For SrCa2Ti3O9 (Amm2), we look for the strain along [100] under uniaxial stress that gives a minimum direct gap of 2.5 eV within 0.1 eV. The minimum direct gap is calculated with PBE, using CP2K 2026.2. The crystal structures were relaxed beforehand with a different method, PBEsol. The available settings are -4.5, -3, -1.5 and 0 %. Values between them cannot be run.

At 0 %, the first run gives 2.3 eV.

The result of the first run, made at the edge of the range of settings, was below the target. This leaves settings on one side only. Of these, -3 % is run next, with the result 2.7 eV.

A linear estimate from the last two runs puts the target near -1.5 %. We use the closest available setting, -1.5 %. It gives 2.5 eV.

No further runs are needed, because this value is within the tolerance. In total, the search took three runs.